**Crystals that contain hafnium: search by shear modulus**

Problem: which of 13 crystals that contain hafnium has a shear modulus of 23.28 GPa within 2.00 GPa? The shear modulus is calculated one candidate at a time with SevenNet-l3i5 in SevenNet 0.13.0. Earlier calculations give the following values of volume per atom for the candidates.

```
candidate	structure	volume per atom (Å³)
Hf4SO7	P1	12.19
HfGa6W	C2/m	16.15
HfTiCO	R3m	11.53
HfGa2Cu2SnO8	Imm2	11.95
CaSc2HfO6	R3	12.75
Hf2TiNbO8	Cmm2	12.16
Hf3NbO8	Amm2	11.30
HfSi2SnO8	P2_1	20.54
HfVCN	R3m	10.46
Hf2TiRuO8	P2	11.53
ZrHf	WC type	23.02
Mg2ZrHfSi2	P-3m1	18.19
Hf2SiGe3N8	R-3m	11.16
```

Rule from earlier results, limited to crystals that contain hafnium: a larger volume per atom mostly goes with a lower shear modulus. This rule guides the choice.

Hf3NbO8 is calculated first. Its shear modulus is 38.59 GPa. The result exceeds the target. The next candidate has a larger volume per atom: CaSc2HfO6 (12.75 Å³), giving 67.85 GPa. The result for CaSc2HfO6 does not follow the rule of thumb and moves away from the target. The volume per atom alone does not govern the outcome. The search continues. Since the value lies above the target, Mg2ZrHfSi2 is chosen for its larger volume per atom of 18.19 Å³. It yields 23.09 GPa. With this result the crystal matches the target of 23.28 GPa within the tolerance, and the search stops.